Search over biaxial strain in the (001) plane for a target volume per atom in SiSn (C2/c)

Goal: find the biaxial strain in the (001) plane at which the volume per atom of SiSn (C2/c) reaches 27.108 Å³, within 0.030 Å³. We run r2SCAN calculations in VASP. We can run the calculations only at -1, -0.5, 0, +0.5 and +1 %.

We begin with 0 %, which yields 26.821 Å³.
The value so far is too low. Since stretching a crystal usually gives it more volume, the next run moves to +0.5 %, which gives 26.974 Å³.
A straight line through the last two runs reaches the target at about +0.94 %. The nearest available setting is +1 %, and it gives 27.124 Å³.
That is within the tolerance. The search takes three runs in total.